Among 14 crystals that contain copper, we want one whose elastic constant C12 comes to 156.41 GPa, within 4.00 GPa. The calculations use LDA in GPAW 26.7.0, one candidate at a time.

The table below lists the volume per atom for each candidate, taken from earlier calculations.

```json
[
  {"candidate": "CuAgSn", "structure": "I4/mmm", "volume per atom (Å³)": 17.2},
  {"candidate": "NaCuS", "structure": "P4/nmm", "volume per atom (Å³)": 15.6},
  {"candidate": "TiZnCu2", "structure": "Heusler", "volume per atom (Å³)": 12.4},
  {"candidate": "Al2NiCu", "structure": "Heusler", "volume per atom (Å³)": 11.9},
  {"candidate": "MgCuPdSn", "structure": "F-43m", "volume per atom (Å³)": 15.6},
  {"candidate": "MgZnCu2", "structure": "Heusler", "volume per atom (Å³)": 12.8},
  {"candidate": "ScInCu2", "structure": "Heusler", "volume per atom (Å³)": 15.1},
  {"candidate": "Li2CuBi", "structure": "Heusler", "volume per atom (Å³)": 15.8},
  {"candidate": "Cu2S", "structure": "Pn-3m", "volume per atom (Å³)": 18.7},
  {"candidate": "NbAlCu2", "structure": "Heusler", "volume per atom (Å³)": 13.4},
  {"candidate": "Ga2CuIr", "structure": "Heusler", "volume per atom (Å³)": 13.3},
  {"candidate": "TiAlCu2", "structure": "Heusler", "volume per atom (Å³)": 12.8},
  {"candidate": "ZrZnCu2", "structure": "Heusler", "volume per atom (Å³)": 13.9},
  {"candidate": "Cu2Se", "structure": "antifluorite", "volume per atom (Å³)": 15.1}
]
```

Here is a helpful pattern from earlier results: among crystals that contain copper, the elastic constant C12 mostly falls as the volume per atom rises. So we let the volume per atom guide our choice.

1. We start with Cu2Se. Its elastic constant C12 comes out as 109.87 GPa.
2. The value is below the target. We move to a smaller volume per atom and pick Ga2CuIr, with 13.3 Å³, which gives 199.38 GPa.
3. A linear estimate based on the last two results points to a volume per atom of about 14.2 Å³. We pick ZrZnCu2, whose volume per atom of 13.9 Å³ is nearest among the remaining crystals, and get 133.65 GPa.
4. A straight line through the last two results puts the target at a volume per atom of about 13.7 Å³. Of the crystals left, NbAlCu2 comes nearest, with 13.4 Å³, and it gives 165.76 GPa.

Here the search comes to an end without a hit. To see why, look at the range: based on what we have computed and the rule behind the search, the volume per atom should sit between 13.4 Å³ and 13.9 Å³. Every candidate still left lies outside it. Of the crystals we did compute, NbAlCu2 came closest, with 165.76 GPa.